**Selection from crystals that contain aluminium on the basis of formation energy**

A crystal with a formation energy of −1.6068 eV/atom, within 0.0900 eV/atom, was searched for among 13 crystals that contain aluminium. To this end, the formation energy was computed with Quantum ESPRESSO 7.5, using PBEsol, for one candidate at a time.

For each candidate, the volume per atom obtained in earlier calculations is summarized in the table below.

```
candidate           volume per atom (Å³)
Al2NiCuRu2 (P4mm)                  12.47
Zn3Al2Ge3N8 (Cmm2)                 11.29
Al8Cu3Ru (C2)                      14.68
Al4As3P (Amm2)                     22.25
ScAlGa2O6 (R3)                      9.84
AlGa3P4 (R3m)                      20.21
AlRhIr (P3m1)                      13.71
Y2ScAlO6 (R3)                      11.96
Al4CuRh (C2/m)                     14.00
Al2Ga3Bi2Sb3 (R3m)                 29.94
AlGa3As2P2 (Cm)                    21.41
AlGaIn2N4 (R3m)                    13.11
ScAlN2 (R-3m)                       9.74
```

Candidates were selected with the help of earlier results for crystals that contain aluminium, which show that a larger volume per atom mostly coincides with a higher formation energy. A value of −0.2429 eV/atom was obtained for the first candidate, Al8Cu3Ru. The value being above the target, the next candidate was ScAlN2, which has a smaller volume per atom (9.74 Å³). It gave −1.6644 eV/atom. Since this result lies within the tolerance, the search was concluded with this crystal.